## Biaxial strain in the (0001) plane needed to reach a target mean nearest-neighbour distance in W4Se3S5 (P3m1)

We look for the biaxial strain in the (0001) plane at which the mean nearest-neighbour distance of W4Se3S5 (P3m1) equals 2.4462 Å, allowing a tolerance of 0.0006 Å. The answer comes from calculations with GFN1-xTB in tblite. For this question, results exist at -1.5, -1, -0.5 and 0 % only.

We begin at 0 %, where the calculation gives 2.4511 Å. Because stretching a crystal usually moves its atoms apart, a result that is too high tells us which side to search on. The next run uses −1 % and gives 2.4448 Å.

Since the target falls between the values at −1 % and 0 %, we try −0.5 %, which lies between them, and obtain 2.4479 Å. No available setting meets the target. Of the neighbouring settings −1 % and −0.5 %, whose results bracket 2.4462 Å, neither is close enough, and −1 % comes nearest with 2.4448 Å. Linear interpolation between them puts the target at about −0.77 %.